We have 11 crystals of space group P-3m1 that contain nitrogen and want one with a density of 8.724 g/cm³, give or take 0.200 g/cm³. The density is obtained from MACE-MPA-0 calculations in MACE, for one candidate after another. The table below gives the known mean atomic mass of each candidate.

| candidate | mean atomic mass (u) |
|---|---|
| VCrMo2N4 | 43.9 |
| ScGaN2 | 35.7 |
| HfTiN2 | 63.6 |
| Li6I3N | 43.6 |
| TaAlN2 | 59.0 |
| AlGa2N3 | 34.7 |
| Nb4CN3 | 53.2 |
| Zr3HfRu2N6 | 61.5 |
| NbMo2N3 | 54.5 |
| Al2InN3 | 35.1 |
| VMoN2 | 43.7 |

For crystals of space group P-3m1 that contain nitrogen, previous results suggest that the density is mostly higher where the mean atomic mass is higher. The choice is guided by this.

The first candidate is VCrMo2N4, with a density of 7.775 g/cm³.

The value is below the target, so we turn to a crystal with a higher mean atomic mass. For NbMo2N3, at 54.5 u, the result is 8.782 g/cm³.

So this crystal is the answer, matching 8.724 g/cm³ closely enough.